Calculations with PBE in VASP were used to establish at which biaxial strain in the (010) plane the strain normal to the plane of W2MoN3 (Amm2) comes to -1.473 %, with a tolerance of 0.200 %. Runs can be carried out at -3, -1.5, +1.5 and +3 % and at no other settings.

At -3 %, the first calculation yielded 2.354 %.

As the result is too high and a crystal that is stretched in a plane usually gets thinner across it, the search was moved accordingly. With -1.5 %, 1.085 % was obtained.

A straight line through the last two runs reaches the target at about +1.5 %. The nearest available setting, +1.5 %, gave -0.971 %.

Since the target was approached but not reached, the setting was taken further to +3 %, where -1.845 % was obtained.

It was found that -1.473 % falls between the results for +1.5 % and +3 %, which are neighbouring settings, while neither result is within the tolerance. The search was therefore ended without a match. +3 % is the closest, at -1.845 %. A linear estimate places the target at about +2.4 %.